Candidates: 10 crystals that contain indium. Wanted: a mean nearest-neighbour distance of 2.4934 Å, tolerance 0.0200 Å. The mean nearest-neighbour distance is computed candidate by candidate with PET-OMAD-S in UPET 0.3.1. Candidates and their known mean atomic mass:

\begin{tabular}{lrr}
\hline
candidate & structure & mean atomic mass (u) \\
\hline
AlIn3Hg2Se8 & C2 & 100.31 \\
Al2In3Sb3N2 & Imm2 & 79.17 \\
Ga5In3Sb8 & Pm & 104.20 \\
GaIn5As2P4 & P1 & 76.46 \\
In2B4Sb5N & P3m1 & 74.64 \\
AlIn5As6 & P3m1 & 87.55 \\
In4As3N & Pm-3m & 87.26 \\
In2AuSn2 & I4mm & 132.81 \\
Ga2InBi3N6 & P3m1 & 80.44 \\
Zn3GaInO6 & R3m & 43.33 \\
\hline
\end{tabular}

Earlier results for crystals that contain indium show a trend. Those with a higher mean atomic mass mostly have a larger mean nearest-neighbour distance. This guides the choice of the next candidate.

Candidate 1 is In2B4Sb5N. The calculated mean nearest-neighbour distance is 2.2219 Å. The result is below the target. AlIn5As6 has a higher mean atomic mass (87.55 u) and is tried next. It gives 2.5887 Å. Drawing a straight line through the last two results gives a mean atomic mass of about 84.20 u. In4As3N, at 87.26 u, is the nearest candidate left. Its result is 2.7359 Å. The result for In4As3N moved away from the target, against the rule of thumb. The mean atomic mass is not all that counts. The search goes on. Being too high, the result points towards a lower mean atomic mass. The choice falls on GaIn5As2P4 (76.46 u), which gives 2.4846 Å. This crystal fits. The search is complete after four runs.